I have 13 films with (101) faces to choose from, and I want one with a work function of 3.70 eV within 0.05 eV. I compute the work function for one candidate at a time, with PBEsol in the unnamed plane-wave code.

For each candidate, the mean nearest-neighbour distance from earlier calculations is listed below.

\begin{tabular}{lrrr}
\hline
candidate & crystal structure & film & mean nearest-neighbour distance (Å) \\
\hline
Ti2MoGe2(101) & P4/mbm & 12.3 Å & 2.519 \\
Th4CuAu(101) & – & 9 Å, Au at the surface & 2.945 \\
Tl2Au(101) & I4/mcm & 11.1 Å & 2.897 \\
Ta3WMo2(101) & P4/mmm & 6.1 Å & 2.633 \\
Zr2Ga(101) & I4/mcm & 6.3 Å & 2.750 \\
FeBi2(101) & I4/mcm & 8.7 Å & 2.622 \\
TiNb2Mo3(101) & P4/mmm & 12.0 Å & 2.653 \\
PaBr4(101) & I4\_1/amd & 5.9 Å & 2.780 \\
Ni4Mo(101) & I4/m & 6.0 Å & 2.404 \\
RbFe2Bi2(101) & I4/mmm & 3.5 Å & 2.688 \\
Th8Sc2Al5(101) & – & 11 Å, Sc at the surface & 2.991 \\
Zr2Ni(101) & I4/mcm & 8.0 Å & 2.587 \\
Mg2Pt(101) & I4/mcm & 18.9 Å & 2.669 \\
\hline
\end{tabular}

Earlier results for films with (101) faces show that those with a larger mean nearest-neighbour distance mostly have a smaller work function, and I used this to guide my choice.

Starting with Ta3WMo2(101), I get 3.94 eV for the work function.

Above target, so the next candidate is Zr2Ga(101), with a larger mean nearest-neighbour distance of 2.750 Å. It gives 3.69 eV.

This is the crystal I was looking for, so the search ends after two runs.